Finding the biaxial strain in the (110) plane that gives SiO2 (Fd-3m) a chosen mean nearest-neighbour distance

Using BKS in LAMMPS 22 Jul 2025, we search for the biaxial strain in the (110) plane that gives SiO2 (Fd-3m) a mean nearest-neighbour distance of 1.6143 Å, within 0.0010 Å. The choice is limited to -2, -1, 0, +1 and +2 %, because runs were possible only at these settings.

A first run at 0 % results in 1.6035 Å.

Up to this point the value was too low. It is known that stretching a crystal usually moves its atoms apart, so the search moved to +2 % and obtained 1.6137 Å. This result, 1.6137 Å at +2 %, lies close enough to 1.6143 Å, and the search stops here.